Which of 9 crystals that contain sulfur has a density of 5.93 g/cm³, within 0.10 g/cm³? To find out, the density is calculated with GFN1-xTB in tblite, one candidate at a time.

The mean atomic mass of all candidates is already available and is shown below.

```
candidate          mean atomic mass (u)
ZrS2 (Pca2_1)                        52
W2SeS3 (R3m)                         90
Nb2Mo2SeS5 (Pm)                      62
ZrS2 (P2_1/c)                        52
Ti2NbMoS8 (C2/m)                     45
Nb2Mo2SeS7 (P3m1)                    57
Mo4Se5S3 (Cm)                        73
WS2 (Pnma)                           83
VW3S8 (Imm2)                         72
```

In earlier calculations on crystals that contain sulfur, a higher mean atomic mass has mostly been accompanied by a higher density, which gives the search a sensible direction.

1. The search starts with Ti2NbMoS8, which gives 4.29 g/cm³.
2. That is too low, so the next candidate should have a higher mean atomic mass: Nb2Mo2SeS5, with 62 u. It gives 5.88 g/cm³.

That is within the tolerance, so this crystal is the one the search was looking for, found after two runs.